Crystals of space group R-3m screened by density of states near the Fermi level

This search looked for a crystal among 8 crystals of space group R-3m whose density of states near the Fermi level came to 0.511 states/eV per atom within 0.008 states/eV per atom, calculating each candidate in turn with rVV10 in VASP 6.6.1. The geometries used here came from an earlier relaxation with PBE. The table below gave the known mean atomic mass of each candidate.

| candidate | mean atomic mass (u) |
|---|---|
| Hf3RuN4 | 86.57 |
| Hf3TiN4 | 79.92 |
| HgSbS2 | 96.62 |
| HgSbO2 | 88.59 |
| Hf3NbN4 | 85.55 |
| MoB2 | 39.19 |
| HgSbSe2 | 120.07 |
| Hf3TaN4 | 96.56 |

In earlier results for crystals of space group R-3m, those with a higher mean atomic mass had mostly shown a higher density of states near the Fermi level. The candidates were selected on this basis. The first candidate, Hf3TaN4, gave a density of states near the Fermi level of 0.349 states/eV per atom. The result fell short of the target, and HgSbSe2, whose mean atomic mass was 120.07 u, was chosen for its higher mean atomic mass. It gave 0.516 states/eV per atom. The result matched the target of 0.511 states/eV per atom within the tolerance, so this crystal was the one sought.